The aim is to find the strain along [001] under uniaxial stress at which the transverse strain of Ga2HgSe4 (I-4) reaches -0.5 %, within 0.1 %. This is determined by a series of PBEsol calculations in VASP. Within this study, a crystal can be evaluated at -1.5, -0.75, +0.75 and +1.5 % only.

The search begins at -0.75 %, where the result is 0.3 %.

So far the value is too high. It is known that a crystal that is stretched in one direction usually shrinks across it. The search therefore moves to +0.75 %, and the result is -0.3 %.

The last two results, joined by a straight line, point to about +1.25 %. Calculation at the nearest available setting, +1.5 %, returns -0.6 %.

The target of -0.5 % is thereby met within the tolerance, and the search stops here.